**Target mean nearest-neighbour distance of TaW4CN4 (P-6m2): search over biaxial strain in the (0001) plane**

Calculations with PBE in VASP 6.6.1 were used to determine the biaxial strain in the (0001) plane at which the mean nearest-neighbour distance of TaW4CN4 (P-6m2) reaches 2.223 Å, within 0.001 Å. No settings other than 0, +1, +2 and +3 % were considered in the calculations.

First, a run at 0 % is performed, giving 2.201 Å. The next run used +2 %, which gave 2.215 Å. This setting was chosen on the side indicated by physics, since stretching a crystal usually moves its atoms apart and the preceding value was too low. By a linear estimate from the last two runs, the target lies at about +3.1 %. The run is made at the nearest available setting, +3 %, and gives 2.222 Å. The deviation from the target is within the tolerance. The search was therefore closed.